## Finding the pressure at which MgTe (P6_3mc) reaches a target minimum direct gap

Target: a minimum direct gap of 3.55 eV for MgTe (P6_3mc), within 0.03 eV. Setting to vary: pressure. Each value is calculated with r2SCAN in VASP. Geometry: relaxed with PBE before the calculations shown here. The setting is limited to a fixed set. It can take 0, 1.5, 3 and 4.5 GPa, and nothing in between.

Starting at 0 GPa gives 3.02 eV.
As the first run was made at an end of the range and fell short, there is just one direction left to explore. Trying 1.5 GPa gives 3.22 eV.
The linear estimate from the last two runs is about 4.0 GPa. We take 4.5 GPa, the closest available setting. The result is 3.55 eV.
Close enough. The search stops after three runs.